### Search over pressure for the lattice parameter c of CoPtW2 (Pmm2)

Calculations with PBEsol in GPAW were used to find the pressure at which the lattice parameter c of CoPtW2 (Pmm2) came to 4.743 Å, to within 0.002 Å. Runs were available for 0, 2, 4 and 8 GPa, and only for these.

Starting at 2 GPa, the calculation returned 4.772 Å. The result up to this point was too high, and pressure usually shortens the lattice parameters. The search accordingly moved to 4 GPa, where the value was 4.762 Å. A straight line through the last two runs reached the target at about 7.8 GPa. The nearest available setting was 8 GPa, which gave 4.742 Å. With this the target of 4.743 Å was met within the tolerance, and the search stopped.